The runs below search 13 crystals that contain gallium for one with a longitudinal speed of sound of 6.19 km/s, within 0.20 km/s. Candidates are taken in turn, and each is calculated with r2SCAN in the unnamed plane-wave code. For each candidate, the mean nearest-neighbour distance is already available from earlier calculations and is collected in the table that follows.

```
candidate   structure  mean nearest-neighbour distance (Å)
MgGa2TeSe3         P1                                2.476
Ga4SbAsP2        Amm2                                2.420
AlGa3Bi3As       Pmm2                                2.655
Ga2InN3        P6_3mc                                1.971
GaInS3            R3c                                2.414
GaIn3As4        P-43m                                2.544
Lu5Y2GaN8      P4/mmm                                2.308
HfZn3AlGa2       C2/m                                2.749
Sc2AlGaN4          Cm                                2.107
Ga3AlN4            Pm                                1.916
MgGa2Se4          I-4                                2.443
Ga2CdS4           I-4                                2.322
GaInO3            R3c                                1.974
```

The choice of candidates followed a trend seen in earlier results for crystals that contain gallium, where a larger mean nearest-neighbour distance mostly comes with a lower longitudinal speed of sound.

1. Calculating Sc2AlGaN4 first yields a longitudinal speed of sound of 9.06 km/s.
2. Since the value lies above the target, the search moves to a larger mean nearest-neighbour distance and takes GaIn3As4 (2.544 Å), which yields 4.34 km/s.
3. According to a linear estimate based on the last two results, a mean nearest-neighbour distance of about 2.373 Å should meet the target. Of the remaining candidates, GaInS3 lies closest at 2.414 Å, and the calculation returns 4.89 km/s.
4. The value falls short, so Lu5Y2GaN8 is calculated next, as its mean nearest-neighbour distance of 2.308 Å is smaller. This gives 6.13 km/s.

The search ends with Lu5Y2GaN8, whose value of 6.13 km/s meets the target after four runs in total.